### Search over biaxial strain in its plane for a target band gap in HfSeO (single layer)

For HfSeO (single layer) we set out to find the biaxial strain in its plane at which its band gap reaches 1.649 eV, within 0.010 eV, by calculation with r2SCAN in VASP. The calculations could only be carried out at 0, +0.5, +1 and +2 %, so the answer has to be read from these settings.

Our starting point was 0 %, where the calculation gave 1.512 eV. After the first run, made at an extreme of the range, came out too low, the direction of the search was fixed, and the following run at +0.5 % produced 1.585 eV. From a linear estimate based on the last two runs we expected the target at about +0.94 %, so we ran at +1 %, the closest setting available, and obtained 1.654 eV. That is close enough to the target of 1.649 eV, and no further runs were needed.